### Which of the crystals of three elements has the wanted elastic constant C11

Using MACE-MPA-0 in MACE, we calculate the elastic constant C11 of 13 crystals of three elements one at a time until one reaches 57 GPa, within 10 GPa.

Earlier calculations provide the volume per atom for each of the candidates, which we collect in the table below.

| candidate | volume per atom (Å³) |
|---|---|
| Mn3AlC (Pm-3m) | 11.3 |
| RbPbBr3 (cubic perovskite) | 43.1 |
| YNbC2 (R-3m) | 13.4 |
| GaNi3Hg2 (P4/mmm) | 14.7 |
| InNi2Cu (P4/mmm) | 13.4 |
| Sc3InO (Pm-3m) | 18.0 |
| CoMoP2 (P-3m1) | 12.9 |
| CrMoC2 (P4/mmm) | 9.4 |
| CsGeBr3 (cubic perovskite) | 35.7 |
| AgSnBi (R-3m) | 30.2 |
| InAgPt2 (P4/mmm) | 17.1 |
| CoPdGe (P6_3/mmc) | 13.6 |
| CaInAs (P6_3/mmc) | 25.9 |

Within crystals of three elements, those with a larger volume per atom have in earlier results mostly shown a lower elastic constant C11, so the volume per atom serves as a guide when choosing among the candidates.

The search starts with Sc3InO, for which the result is 154 GPa. That is too high, so the next candidate should have a larger volume per atom: CaInAs, with 25.9 Å³, which gives 55 GPa. The search is thus finished after two runs, since this crystal is the one we set out to find.